Finding the strain along [100] under uniaxial stress that gives AlIn4As5 (I-4m2) a chosen volume per atom

For AlIn4As5 (I-4m2), we search for the strain along [100] under uniaxial stress that brings the volume per atom to 27.08 Å³ within 0.01 Å³. Each run is a PBEsol calculation in VASP 6.6.1. Keep in mind that calculations can be run only at -2.4, -1.6, -0.8 and 0 %, so the answer has to be one of these settings.

The first run, at -1.6 %, gives 26.89 Å³.

The result so far is too low, and stretching a crystal usually gives it more volume. On that basis the search continues with 0 %, which returns 27.08 Å³. This meets the target of 27.08 Å³ within the tolerance, so no further runs are needed.